## Fermi velocity of TaNbCN (P3m1) as a function of strain along [0001] under uniaxial stress

At which strain along [0001] under uniaxial stress does the Fermi velocity of TaNbCN (P3m1) reach 3.88 ×10⁵ m/s, within 0.01 ×10⁵ m/s? Calculations with SCAN in VASP 6.6.1 answer this. Structures used here come from an earlier relaxation with r2SCAN. Runs are available only at -2.4, -1.2, 0, +1.2 and +2.4 %.

A first calculation at 0 % yields 3.95 ×10⁵ m/s. With the result too high and only one run so far, a second is made at -2.4 %: 4.06 ×10⁵ m/s. A linear estimate from the last two results puts the target near +1.5 %. The closest setting is +1.2 %, which gives 3.88 ×10⁵ m/s. This meets the target of 3.88 ×10⁵ m/s within the tolerance, and the search stops after three runs.